For TaN (CsCl type), the pressure should be 20.6 GPa, within 2.0 GPa. Which volume per atom gives this? PBE calculations in the unnamed code are used to find out. We can run the calculation at 9.791, 9.995, 10.346, 10.405 and 10.811 Å³ only.

At 10.405 Å³, the first run gives 0.0 GPa. The current value is too low. Physics tells us that a smaller volume means a higher pressure. This points to 10.346 Å³, which gives 2.0 GPa. A straight line through the last two runs reaches the target at about 9.797 Å³. The nearest available setting is 9.791 Å³. It gives 21.0 GPa. This is within the tolerance of the target value. We stop here after three runs.